We want to find the biaxial strain in the (110) plane at which SrF2 (fluorite) has a minimum direct gap of 7.15 eV, with a tolerance of 0.01 eV. To do this, we run PBE+SOC calculations in FLEUR at several settings. Keep in mind that a different method, PBEsol, was used to relax the crystal structures before these calculations were done. The available settings are -0.5, 0, +0.5 and +1 %. Any answer therefore has to be one of these values.

Our first calculation is at 0 %. The result is 7.13 eV. That is lower than we want. One run alone does not show which way the setting should change, so a second run follows at −0.5 %, giving 7.15 eV. This meets the target within the tolerance, and the search stops here. All together, two runs were made.